Target: a film height of 6.05 Å for ZrHfSe6 (single layer), within 0.01 Å. Variable: biaxial strain in its plane. Method: PBEsol in Quantum ESPRESSO. The available settings are limited to 0, +1, +2 and +3 %.

Run 1 at +1 % yields 6.09 Å. Too high. With one run the direction is unknown, so a second run is made at +3 %: 6.00 Å. By a linear estimate the target lies at about +1.9 %. The next run is at the nearest available setting, +2 %: 6.05 Å. This meets the target of 6.05 Å within tolerance, so no further runs are needed.